The question addressed here is which of 11 crystals that contain aluminium has a minimum direct gap of 5.2 eV, within 0.1 eV. The minimum direct gap is calculated for one candidate at a time with LDA in ABINIT. Structural relaxation preceded these calculations and was performed with PBEsol. The candidates and their known values of the mean atomic mass are presented in the following table.

```
candidate	mean atomic mass (u)
NaAlSi2O6 (C2/c)	20.21
NbAlO4 (P-4m2)	30.65
Al2GaN3 (I4/mmm)	27.62
Al2GaAsP2 (P3m1)	43.43
AlAuO2 (P6_3/mmc)	63.99
AlGa4As5 (I-4)	68.05
YAl2InN4 (P3m1)	39.21
VAlO4 (P-42_1m)	23.65
Al3InAs4 (P-43m)	61.93
AlGa2SbAs2 (I-4m2)	73.01
Al4SbAsP2 (Pmm2)	45.82
```

Prior results for crystals that contain aluminium suggest that the minimum direct gap is mostly smaller where the mean atomic mass is higher, and the search makes use of this relation. Starting with Al2GaAsP2, the calculated minimum direct gap amounts to 1.5 eV. Because this value is below the target, the next calculation concerns NaAlSi2O6, whose mean atomic mass is lower, at 20.21 u. It returns 5.2 eV. The result matches the target of 5.2 eV, so this crystal is the one sought, found after two runs.